In this part I wanted to find out at which strain along [0001] under uniaxial stress the lattice thermal conductivity at 300 K of Si3N4 (P6_3/m) reaches 149.1 W/(m K), within 0.3 W/(m K). To answer this I ran calculations with PET-OMat-S in UPET. Runs were possible only at -2, -1, 0, +1 and +2 %, so I had to choose from these values.

For a starting point I chose 0 %. This gave 151.4 W/(m K). With the value too high and only one point so far, I needed a second run to see the trend. At +1 % I got 150.3 W/(m K). From a linear estimate based on the last two runs, the target should be at about +2.1 %. I ran the closest available setting, +2 %, and got 149.3 W/(m K). Since this lies within the tolerance, I took it as the final result and stopped.